Finding the biaxial strain in the (11-20) plane that gives Zn3BeS4 (P3m1) a chosen band gap

For Zn3BeS4 (P3m1), we want the biaxial strain in the (11-20) plane that gives a band gap of 3.308 eV within 0.020 eV. Calculations with r2SCAN in GPAW 26.7.0 settle this. Keep in mind that runs can be done only at -2, -1, 0, +1 and +2 %.

Our first run is at 0 %. It yields 3.213 eV. The result lies too low. A single run shows no direction, so we add one at -1 %, giving 3.271 eV.

From the last two runs, a linear estimate places the target at about -1.6 %. At -2 %, the nearest available setting, we obtain 3.317 eV. That meets the target: at -2 %, the result is 3.317 eV, after three runs in all.